Screening crystals that contain tin for a specified band gap

Among 12 crystals that contain tin, a band gap of 1.378 eV, within 0.100 eV, is sought. Each candidate is calculated in turn with SCAN in VASP 6.6.1. Geometries come from a prior relaxation with PBEsol. The following table gives the known mean atomic mass of each candidate.

```
candidate	mean atomic mass (u)
AgPd3Sn (R3m)	109.17
InCuSn2P4 (I-4)	67.46
CoCu2AuSn4 (P2/m)	107.23
Zr2GeSnO8 (Pmm2)	41.81
SiSnC2 (P-4m2)	42.70
Si2Ge3Sn3 (P3m1)	78.77
Sr2ZrSnO6 (I4/m)	48.12
ZrSnO4 (Cmmm)	45.66
SiGe2SnO8 (Cmmm)	35.00
Sc2AgSnN4 (P-6m2)	46.56
CaSn2PbO6 (Pmm2)	58.07
VSn2SbO6 (Pmm2)	50.61
```

Among crystals that contain tin, those with a higher mean atomic mass have mostly had a smaller band gap in earlier results, and the search uses this.

1. First candidate: SiGe2SnO8. Its band gap comes out as 2.390 eV.
2. The value lies above the target, so VSn2SbO6 is chosen for its higher mean atomic mass, 50.61 u. It yields 0.000 eV.
3. Drawing a straight line through the two most recent results points to a mean atomic mass of roughly 41.61 u. Among the candidates left, Zr2GeSnO8 lies closest, at 41.81 u, and its calculation returned 1.372 eV.

That is close enough to the target, and this crystal is the one looked for.